The minimum direct gap of Al3NO3 (R-3m) is to be brought to 4.09 eV, within 0.01 eV, by adjusting the strain along [0001] under uniaxial stress. Each run is a PBEsol calculation in VASP 6.6.1. Results can be obtained at -1, 0, +1 and +2 % and at no other setting.

A first run at 0 % gives 4.11 eV.

This is too high, and a single run cannot show which way to move, so a second run is made at +2 %. It gives 4.04 eV.

The straight line through the two most recent results meets the target at about +0.6 %. The nearest possible setting is +1 %, and it gives 4.08 eV.

The result meets the target within the tolerance, and the search stops here, after three runs.